We search among 12 crystals that contain scandium for one whose mean nearest-neighbour distance equals 2.825 Å to within 0.020 Å. Each candidate is calculated in turn, using MS2 in VASP. The mean atomic mass is already known for every candidate, and the table below lists it.

```
candidate          mean atomic mass (u)
ScN (zinc blende)                  29.5
Lu2YSc3O9 (P3m1)                   47.8
Sc2O3 (R-3c)                       27.6
ScInN2 (P4/mmm)                    46.9
LaScO3 (R-3c)                      46.4
ScF3 (ReO3 type)                   25.5
YSc3AlN5 (Cm)                      32.1
ScN (rock salt)                    29.5
ScH2 (fluorite)                    15.7
Sc3SnC (Pm-3m)                     53.1
ScPt2Sn (Heusler)                 138.5
ScCl3 (ReO3 type)                  37.8
```

The choice of candidates is guided by what earlier results show for crystals that contain scandium, namely that those with a higher mean atomic mass mostly have a larger mean nearest-neighbour distance. The first candidate is ScInN2, and its mean nearest-neighbour distance comes out as 2.289 Å. Since the value lies below the target, we turn to a crystal with a higher mean atomic mass, namely ScPt2Sn with 138.5 u, and obtain 2.829 Å. Because this result meets the target of 2.825 Å within the tolerance, this crystal is the one the search was after.